At what strain along [11-20] under uniaxial stress does SiGe11 (P3m1) attain a transverse strain of -0.28 %, to within 0.03 %? Calculations with PET-OMat-S in UPET 0.3.1 are used to answer this. Calculations are available only at the following settings: -1.5, -0.75, +0.75 and +1.5 %.

The search begins at -0.75 %, where the result is 0.12 %.

The result up to this point is too high. Given that a crystal that is stretched in one direction usually shrinks across it, the setting +1.5 % is examined next. It gives -0.28 %.

This is within the tolerance around the target, and no further runs are needed. The search required two runs in total.